Tuning the lattice parameter c of GaN (wurtzite) through the pressure

Using AM05 in VASP, we determine the pressure at which GaN (wurtzite) attains a lattice parameter c of 5.113 Å, to within 0.005 Å. We compute this quantity only at 0, 3, 6, 9 and 12 GPa.

The search begins at 0 GPa, which yields 5.179 Å.

Because pressure usually shortens the lattice parameters and the present value is too high, we choose 6 GPa as the next setting. It gives 5.127 Å.

A linear estimate from the last two runs puts the target near 7.6 GPa, so we run at 9 GPa, the closest available setting, and obtain 5.104 Å.

Between 6 GPa and 9 GPa, two adjacent settings, the result passes through the target of 5.113 Å without either run landing within the tolerance. The better of the two is 9 GPa, at 5.104 Å. A linear estimate puts the crossing at roughly 7.8 GPa.